Screening crystals that contain carbon by density

The search asks which of 10 crystals that contain carbon has a density of 5.426 g/cm³, within 0.100 g/cm³. The density is calculated with MACE-MPA-0+D3(BJ) in MACE, one candidate at a time. Each candidate's mean atomic mass was already known, and these values are collected below.

| candidate | mean atomic mass (u) |
|---|---|
| Si6GeC7 (I-4m2) | 23.23 |
| Ge2CO6 (C222) | 28.14 |
| Si2SnCO8 (P3m1) | 26.24 |
| Zn5TeC2 (P-62m) | 59.82 |
| YAl2CNO (R-3m) | 30.81 |
| Na3LiC2O6 (Cm) | 16.33 |
| Na2CO3 (P6_3/mmc) | 17.66 |
| Ti2CO6 (C2) | 22.64 |
| ZnCO3 (R-3c) | 25.08 |
| LaCO (C2/m) | 55.64 |

In earlier results for crystals that contain carbon, a higher density mostly appears together with a higher mean atomic mass, and the search used this relation to decide which candidates to calculate. The first candidate is YAl2CNO, which gives 4.232 g/cm³. The value falls short, so LaCO is calculated next, as its mean atomic mass of 55.64 u is higher. This gives 5.368 g/cm³. This crystal is therefore the one the search was looking for, found after two runs.